Finding the strain along [0001] under uniaxial stress at which SiGe (wurtzite) reaches a target volume per atom

The task is to bring the volume per atom of SiGe (wurtzite) to 20.791 Å³, within 0.020 Å³, by changing the strain along [0001] under uniaxial stress. Each run is a Tersoff calculation in LAMMPS. We can only run the calculation at -3.6, -2.4, -1.2 and 0 %. No other settings are available.

We begin with 0 % and obtain 21.272 Å³. From physics we know that stretching a crystal usually gives it more volume. The current value is too high, so we move to -2.4 %. The result is 20.953 Å³. By a straight line through the last two runs, the target lies near -3.6 %. The nearest setting is -3.6 %. It yields 20.798 Å³. That is within the tolerance, so the search stops here.